This search looks for the pressure that gives Ba2SrO3 (Cmcm) a change in volume per atom of -5.6 %, within 0.3 %. All runs use PBEsol in the unnamed code. Runs can only be done at the following settings: 1.5, 3, 4.5 and 6 GPa.

Our first run is at 6 GPa, with a result of -6.4 %.

With the first run at one end of the range and its value too low, the remaining choices all lie on one side. Running 3 GPa gives -3.5 %.

From a straight line through the last two points, the target should be at roughly 5.2 GPa. At 4.5 GPa, the nearest setting, we get -5.0 %.

No setting hits the target here. 4.5 GPa and 6 GPa sit next to each other and their results bracket -5.6 %, yet both miss the tolerance. The nearest one is 4.5 GPa, at -5.0 %, and interpolating linearly between them puts the target at roughly 5.1 GPa.